The aim is to identify which of 12 crystals that contain caesium has a mean nearest-neighbour distance of 2.170 Å within 0.050 Å. Candidates are calculated one after another with MACE-MPA-0 in MACE.

The following table gives the known mean atomic mass of every candidate.

| candidate | mean atomic mass (u) |
|---|---|
| CsNa2Sb (Heusler) | 75.2 |
| Cs2TeSe2 (Cmc2_1) | 110.3 |
| Cs2NaLiSiO4 (P1) | 43.1 |
| Cs2PtI6 (Fm-3m) | 135.8 |
| CsYTi2O6 (P4/mmm) | 41.4 |
| CsRb5Br2O2 (I4/mmm) | 75.2 |
| CsPbI3 (cubic perovskite) | 144.2 |
| CsScHf2O6 (P4/mmm) | 63.1 |
| CsNaSe (half-Heusler) | 78.3 |
| CsLiNb2O6 (P4/mmm) | 42.2 |
| CsRb5Au2Ge8 (Pmm2) | 96.0 |
| CsCdI2Br (P4/mmm) | 115.8 |

Among crystals that contain caesium, earlier results show that the mean nearest-neighbour distance is mostly larger where the mean atomic mass is higher. The candidates are chosen with this in mind.

1. The calculation of CsNa2Sb is carried out first and gives 3.499 Å.
2. A lower mean atomic mass is sought in the next candidate because the last result lies above the target. This leads to CsYTi2O6, with 41.4 u, which gives 2.119 Å.
3. From the last two results, a linear estimate points to a mean atomic mass of roughly 42.6 u. Among those left, CsLiNb2O6 is closest with 42.2 u. It returns 2.204 Å.

This is within the tolerance around the target of 2.170 Å, so this crystal is the one sought. The search is ended after three runs.